## Searching crystals of three elements for a target elastic constant C33

Using LDA in CP2K, we calculate the elastic constant C33 of 9 crystals of three elements one after another until one reaches 82 GPa within 6 GPa. Earlier calculations report the mean nearest-neighbour distance of all candidates, and the table below summarises these values.

| candidate | structure | mean nearest-neighbour distance (Å) |
|---|---|---|
| GaAlN2 | P-4m2 | 1.893 |
| AlIn2As3 | P3m1 | 2.522 |
| Zn5Te2S3 | R3m | 2.376 |
| MgZnTe2 | R3m | 2.653 |
| GeSnTe4 | P-3m1 | 2.953 |
| Sc2TeSe2 | R3m | 2.697 |
| GaAlP2 | P3m1 | 2.343 |
| BiIO | P4/nmm | 2.672 |
| Bi3SbSe6 | R3m | 2.869 |

The choice follows a trend from earlier results for crystals of three elements: those with a larger mean nearest-neighbour distance mostly show a lower elastic constant C33.

A first calculation for BiIO gives 31 GPa.

Since the result is too low, the next candidate has a smaller mean nearest-neighbour distance. For AlIn2As3 (2.522 Å), we obtain 122 GPa.

The last two results place the target at a mean nearest-neighbour distance of about 2.588 Å on a straight line. Nearest among the remaining crystals is MgZnTe2 (2.653 Å), which gave 81 GPa.

With this result, the search finds the crystal that matches the target of 82 GPa.